## Screening crystals that contain cadmium for a target formation energy

Which of 14 crystals that contain cadmium has a formation energy of -2.976 eV/atom, within 0.070 eV/atom? The formation energy is calculated with LAK in VASP, one candidate at a time. Below, each candidate is listed with its mean atomic mass, which is known beforehand.

| candidate | mean atomic mass (u) |
|---|---|
| Sr2CdSi2O7 (P-42_1m) | 37.98 |
| ZnCdSeS (Pmm2) | 72.21 |
| Zn3CdO4 (P-4m2) | 46.57 |
| Cs2Cd2Br5Cl (I4/mmm) | 92.56 |
| CdMoSnO6 (P312) | 47.01 |
| Mg2CdPb (F-43m) | 92.05 |
| Cd6Te3Se2S (P3m1) | 103.94 |
| KCdGeO3F (P-6m2) | 41.59 |
| HfCdMoO6 (P312) | 53.65 |
| BaCdC2O6 (R-3m) | 36.98 |
| Mg2Cd2TeSe3 (Cm) | 79.74 |
| Al2CdSe4 (I-4) | 68.89 |
| ZrCdO3 (cubic perovskite) | 50.33 |
| Mg3CdO4 (P-4m2) | 31.17 |

For crystals that contain cadmium, earlier results show that mean atomic mass and formation energy mostly rise together: a higher mean atomic mass usually means a higher formation energy. The choice follows from this.

Our first choice is ZrCdO3, and its formation energy is -2.521 eV/atom.

This is too high, so the next candidate should have a lower mean atomic mass: Sr2CdSi2O7, with 37.98 u. It gives -2.993 eV/atom.

Since this result lies within the tolerance, this crystal is the one sought.